Search for a target minimum direct gap among crystals of space group R3m

We looked for a minimum direct gap of 4.0 eV, within 0.1 eV, among 14 crystals of space group R3m. One candidate at a time was calculated with GLLB-SC in GPAW. The geometries come from an earlier relaxation with PBE+D3(BJ).

The table below gives the known mean atomic mass for each candidate.

```
candidate  mean atomic mass (u)
WS2                          83
MoTeS                        85
ScBiTeSe2                   108
InS                          73
BiSbSe3                     114
HfSeS                        97
Sb2Te2S                     106
BiSbTe2Se                   133
CaMgPCl                      33
CaMgPBr                      44
Bi2TeSeS                    131
YBiTe3                      136
W4SeS7                       87
W3MoS8                       75
```

For crystals of space group R3m, earlier results indicate that the minimum direct gap is mostly smaller where the mean atomic mass is higher. The choice of candidates follows this trend.

For the first candidate, BiSbSe3, the minimum direct gap came out as 0.3 eV.

To raise the result, the next candidate needed a lower mean atomic mass. CaMgPBr, with 44 u, gave 4.0 eV.

The search ended with CaMgPBr, which gave 4.0 eV and met the target of 4.0 eV.